At which biaxial strain in the (100) plane does the strain normal to the plane of ScAlO3 (Cm) come to −1.45 %, within 0.20 %? This is answered with calculations in SevenNet, using SevenNet-l3i5+D3(BJ). Calculations are available only at -2, -1, +1 and +2 %.

The first setting tried is −1 %. The calculation gives 0.70 %.

At this point the value is too high. The relevant fact is that a crystal that is stretched in a plane usually gets thinner across it. This points to +1 % as the next setting. The run gives −0.64 %.

A straight line through the last two runs reaches the target at about +2.2 %. The nearest available setting is +2 %. It gives −1.52 %.

The result falls inside the tolerance. The search is complete.